To find which of 10 crystals that contain gold comes within 5 cm⁻¹ of a maximum zone-centre phonon frequency without LO shift of 263 cm⁻¹, I ran PET-OMAD-S in UPET for one candidate at a time.

Earlier calculations already give the mean nearest-neighbour distance of every candidate. They are listed below.

| candidate | mean nearest-neighbour distance (Å) |
|---|---|
| InAgAu4 (R3) | 2.8861 |
| Lu4Ag2AuRu (R-3m) | 2.9122 |
| Al2Au (antifluorite) | 2.6001 |
| AuPd2 (CdI2 type) | 2.7614 |
| HfAlAu (half-Heusler) | 2.6943 |
| AgAu (P4/mmm) | 2.8514 |
| InAuSb2 (P3m1) | 2.6968 |
| ScAu2 (I4/mmm) | 2.8539 |
| AuBiTe2 (P3m1) | 2.8375 |
| ZnNiAu2 (P4/mmm) | 2.7050 |

Among crystals that contain gold, a larger mean nearest-neighbour distance has mostly gone with a lower maximum zone-centre phonon frequency without LO shift in earlier results. That guided the choice here. The search begins with Lu4Ag2AuRu, whose maximum zone-centre phonon frequency without LO shift is 128 cm⁻¹. The result is below the target, so I took Al2Au, with a smaller mean nearest-neighbour distance of 2.6001 Å. It gives 260 cm⁻¹. This crystal is the one being sought, so the search ends after two runs.